**The maximum zone-centre phonon frequency without LO shift of TaWN2 (Pmm2) as a function of biaxial strain in the (010) plane**

Target: a maximum zone-centre phonon frequency without LO shift of 520.9 cm⁻¹ for TaWN2 (Pmm2), within 2.0 cm⁻¹. Setting: biaxial strain in the (010) plane. Method: MACE-MPA-0 in MACE 0.3.16. Calculations are available only at -0.5, 0, +0.5 and +1 %.

At 0 %, the result is 525.0 cm⁻¹. Too high so far. With one run, the way is unclear. We test −0.5 %, which gives 534.4 cm⁻¹. Wrong direction. The next setting, +1 %, lies on the other side and gives 505.7 cm⁻¹. Runs at 0 % and +1 % bracket the target. We try +0.5 %, between them, and obtain 515.4 cm⁻¹. Results for 0 % and +0.5 % enclose the target of 520.9 cm⁻¹. These settings are neighbours, and both miss the tolerance. The best result is 525.0 cm⁻¹, for 0 %. Interpolating linearly gives an estimate of about +0.21 %.